The question addressed here is which strain along [100] under uniaxial stress gives TiAl2 (Cmmm) a transverse strain of −0.434 %, to within 0.050 %. Runs are carried out with PBE in the unnamed code. Runs may be carried out at -2.4, -1.2, +1.2 and +2.4 %, and at no other settings.

Run one is made at +1.2 % and gives −0.285 %. It is known that a crystal that is stretched in one direction usually shrinks across it. With the present value too high, the search therefore moves to +2.4 %, which returns −0.550 %. The target of −0.434 % falls between the results for +1.2 % and +2.4 %, two neighbouring settings, and outside the tolerance of both. The search therefore closes with no setting found. The nearest result is −0.550 %, from +2.4 %, and a straight-line estimate places the target at about +1.9 %.